# The biaxial strain in the (001) plane at which SrCaHf2O6 (I-42m) attains a specified volume per atom

The volume per atom of SrCaHf2O6 (I-42m) is to be brought to 12.58 Å³, within 0.03 Å³, by adjusting the biaxial strain in the (001) plane. All runs use r2SCAN in the unnamed plane-wave code. Results can be obtained at -3.6, -2.4, -1.2 and 0 %. Intermediate or additional settings are not available.

A first calculation is made at 0 %, with the result 13.28 Å³. At this stage the result is too high. It is known that stretching a crystal usually gives it more volume. The search therefore moves to -1.2 %, where the value is 13.04 Å³. From the last two runs, a linear estimate puts the target at approximately -3.5 %. The nearest setting that can be used is -3.6 %, which gives 12.58 Å³. This meets the target within the tolerance. The search concludes after three runs.